Among 10 crystals that contain tantalum, the aim is to find a crystal with an elastic constant C11 of 194.60 GPa, within 20.00 GPa. The calculations use MACE-MPA-0 in MACE and treat one candidate at a time.

Earlier calculations give the following volume per atom for each of the candidates.

| candidate | volume per atom (Å³) |
|---|---|
| TaNb3N4 (P3m1) | 12.870 |
| Ta5Nb3C8 (R-3m) | 11.286 |
| TiTaNbC3 (P3m1) | 10.921 |
| MgTaZnRe (F-43m) | 15.818 |
| TaAgRu2 (Heusler) | 15.691 |
| CaLaTa2O6 (Fm-3m) | 13.232 |
| Li16Ta2As8O (R-3) | 17.512 |
| BaTa2PbO6 (P4/mmm) | 13.970 |
| YTaW4 (F-43m) | 18.692 |
| HfTa8AlC6 (P-6m2) | 13.081 |

Since earlier results for crystals that contain tantalum show that those with a larger volume per atom mostly have a lower elastic constant C11, the volume per atom of each candidate offered a guide to where its elastic constant C11 would lie.

1. The first result is that of TaAgRu2: 277.79 GPa.
2. The result is too high. Turning to a larger volume per atom, the next candidate is Li16Ta2As8O (17.512 Å³), which gives 70.04 GPa.
3. The last two results, joined by a straight line, point to a volume per atom of about 16.420 Å³. Running MgTaZnRe (15.818 Å³), the nearest remaining, gives 189.25 GPa.

With this, the search has found the crystal it was looking for after three runs.